The question is which of 12 crystals of space group P3m1 that contain carbon has a density of 9.71 g/cm³, within 0.40 g/cm³. I calculated the density one candidate at a time with LDA in VASP. These are the candidates and their mean atomic mass, which I already had.

```
candidate,mean atomic mass (u)
Si5SnC6,28
Si7GeSnC7,30
TaCrWC,107
ZrVSnC,68
NbSi3Ge2C2,43
NbVC,52
TaSi5C6,33
TiMoC,52
Ti2GeSnC2,52
HfTaCN,96
ZrSi7C8,24
VSnPbC,97
```

In earlier results for crystals of space group P3m1 that contain carbon, the ones with a higher mean atomic mass mostly had a higher density, which is what I used here. The first candidate is TaSi5C6, and its density comes out as 5.02 g/cm³. To bring the value up, ZrVSnC is chosen for its higher mean atomic mass (68 u). Result: 6.15 g/cm³. The value is too low, so HfTaCN is tried next for its higher mean atomic mass of 96 u. It gives 14.12 g/cm³. I'm wrapping this up after three runs without finding a suitable crystal. The results and the search rule both put the mean atomic mass I need between 68 u and 96 u, with 9.71 g/cm³ as the goal. Of the remaining candidates, none lies in that interval. The best I have is ZrVSnC, which came out at 6.15 g/cm³.